**Searching among crystals that contain oxygen for a prescribed band gap**

Calculations with HSE06@PBE in GPAW are performed on one candidate at a time to find which of 11 crystals that contain oxygen has a band gap of 3.168 eV, within 0.200 eV. The calculations were carried out on structures that had already been relaxed with PBEsol.

Each candidate's mean atomic mass, already known, is given in the table below.

| candidate | structure | mean atomic mass (u) |
|---|---|---|
| SrHfNb2O8 | Cm | 48 |
| BaSeO4 | F-43m | 47 |
| Li16TaNbP8O | R3 | 24 |
| Y2O3 | R-3c | 45 |
| BaCaSn2O6 | P4/mmm | 51 |
| SnSiO4 | I4_1/amd | 35 |
| NbSn2BiO6 | Pmm2 | 64 |
| GeO2 | R32 | 35 |
| Li8SiGeO8 | Amm2 | 16 |
| AlBO3 | R-3c | 17 |
| Ba3Sn4PbO12 | Pmm2 | 64 |

For crystals that contain oxygen, it is known from earlier results that the band gap is mostly smaller where the mean atomic mass is higher. This relation served as a guide in the search.

The first crystal examined is GeO2, and its band gap is 5.239 eV.

This result is too high, so a crystal with a higher mean atomic mass is taken next: BaCaSn2O6, with a mean atomic mass of 51 u. It gives 3.036 eV.

The target of 3.168 eV is reached within the tolerance, and the search was completed after two runs with this crystal.